**Finding the strain along [001] under uniaxial stress that gives AlIn2N3 (Imm2) a desired minimum direct gap**

Calculations with LDA in GPAW 26.7.0 are used to determine the strain along [001] under uniaxial stress at which AlIn2N3 (Imm2) reaches a minimum direct gap of 0.58 eV, allowing a deviation of 0.01 eV. The crystal structures used in these calculations had previously been relaxed with PBEsol. Calculations are available only at -3.6, -2.4, -1.2 and 0 %, so the answer can be given only in terms of these settings.

At −3.6 %, the initial run produces 0.66 eV. The opening run used a setting at the limit of the range, and its value turned out to be too high. This left only one side of the range open, so the search moved on to −1.2 %, where the value was 0.61 eV. Drawing a straight line through the two most recent runs places the target at roughly +0.2 %, so the next run is made at the nearest available setting, 0 %, and gives 0.58 eV. No further calculation is required, as this result already lies within the tolerance.